Which of 10 crystals of space group F-43m has a minimum optical phonon frequency of 215.5 cm⁻¹, within 5.0 cm⁻¹? The minimum optical phonon frequency is determined for one candidate at a time with LAMMPS 22 Jul 2025 using rigid-ion Morse.

Previous calculations have established the bulk modulus for each candidate, and the table that follows gathers these results.

```
candidate,bulk modulus (GPa)
MgZnAl4O8,218.8
BaSrTiSnO6,159.9
Mg4SiGeO8,174.3
TiNi4SiO8,179.6
ZrSiO4,106.2
Mg4SiSnO8,149.4
Mg4TiSnO8,150.9
Mg4ZrSnO8,147.8
ZnCr4CoO8,188.2
GeSnO4,93.0
```

The choice of candidates was guided by earlier results for crystals of space group F-43m, in which a higher bulk modulus is mostly accompanied by a higher minimum optical phonon frequency. BaSrTiSnO6 is taken as the first candidate and yields 117.7 cm⁻¹. Because the last value is too low, MgZnAl4O8 is chosen next for its higher bulk modulus of 218.8 GPa, yielding 214.3 cm⁻¹. This crystal is therefore the one that was sought, and the search ended there.